Using PBEsol in CP2K, we calculate the minimum direct gap of Cs2YAgCl6 (Fm-3m) at several settings of the strain along [001] under uniaxial stress, looking for the one that gives 3.97 eV within 0.01 eV. Runs are available at 0, +1.5, +3 and +4.5 % and at no other settings.

Starting at 0 %, the calculation returns 4.03 eV.

The value from the first run, made at the end of the range, is too high. The remaining settings all lie on one side, so +3 % comes next. It yields 3.92 eV.

A linear estimate from the last two runs points to about +1.6 %. The nearest setting available is +1.5 %, and there the result is 3.97 eV.

That result is close enough to 3.97 eV, and we can stop.